# Single layers screened for a target minimum direct gap

Which of 12 single layers has a minimum direct gap of 3.6 eV, within 0.1 eV? The minimum direct gap is calculated with rev-vdW-DF2 in Quantum ESPRESSO, one candidate at a time. The table below lists the mean nearest-neighbour distance for each candidate, as obtained in earlier calculations.

```
candidate   mean nearest-neighbour distance (Å)
TlF                                      2.4583
HgGeSe2                                  2.6223
GeSn2Se6                                 2.6221
ZrHf3Se8                                 2.6792
WSeS                                     2.4617
SnTe                                     2.9515
PbBi2Te4                                 3.1415
In2SeS                                   2.6037
ScGeSbTe4                                2.9292
Ge2Sb2S5                                 2.6887
PtTeSe                                   2.6204
GaIn5Se4S2                               2.5723
```

In earlier results for single layers, the minimum direct gap is mostly smaller where the mean nearest-neighbour distance is larger. This was taken as a guide for the search among single layers.

The search begins with SnTe, which gives 1.0 eV. Since the result is too low, WSeS follows, its mean nearest-neighbour distance being smaller at 2.4617 Å. It gives 1.7 eV. The value falls short of the target. A smaller mean nearest-neighbour distance is chosen, that of TlF (2.4583 Å), giving 3.6 eV. This crystal is the one sought, and the search ends here.